**Adjustment of pressure to reach a set mean nearest-neighbour distance for GaAs (zinc blende)**

For GaAs (zinc blende), the pressure giving a mean nearest-neighbour distance of 2.48 Å, to within 0.01 Å, was sought through a series of calculations with GFN1-xTB in tblite. Only the settings 0, 1.5, 3 and 6 GPa were open to calculation.

At 0 GPa, the starting point, the result was 2.50 Å.

It was known that pressure usually brings the atoms closer together. As the value was too high, 1.5 GPa was chosen next, and it gave 2.48 Å. The target of 2.48 Å was thereby met within the tolerance, and the search ended after two runs.